Tuning the volume per atom of Ga3Pd7 (C2/m) by biaxial strain in the (001) plane

For Ga3Pd7 (C2/m), the volume per atom should reach 13.991 Å³, give or take 0.020 Å³. The setting varied is the biaxial strain in the (001) plane, and each run uses PET-OMAD-S in UPET. Runs are available only at the following settings: -3, -2, -1 and 0 %.

The first run, at 0 %, gives 14.353 Å³.
So far the result is too high. It is known that stretching a crystal usually gives it more volume, which points the search toward −2 %. That run gives 14.098 Å³.
From a straight line through the two latest results, the target should be reached at roughly −2.8 %. At −3 %, the nearest setting available, the result is 13.995 Å³.
The result lies within the tolerance, and the search is finished.